## The pressure at which Mg4HfSiO8 (C2/m) reaches a chosen lattice parameter b

At which pressure does the lattice parameter b of Mg4HfSiO8 (C2/m) come to 5.7601 Å, within 0.0090 Å? This is determined here with r2SCAN calculations carried out in VASP. It should be kept in mind that the runs are restricted to the settings 0, 4, 8, 12 and 16 GPa.

The initial run is made at 0 GPa and gives 5.9053 Å. So far the value is too high. Since pressure usually shortens the lattice parameters, the next setting should lie on the side that corrects this, and 4 GPa was chosen. It gave 5.8542 Å.

A linear estimate from the last two points puts the target at roughly 11.4 GPa. The next run is therefore made at 12 GPa, the nearest available setting, and gives 5.7662 Å. With this result the target of 5.7601 Å is met within the tolerance, and the search ends.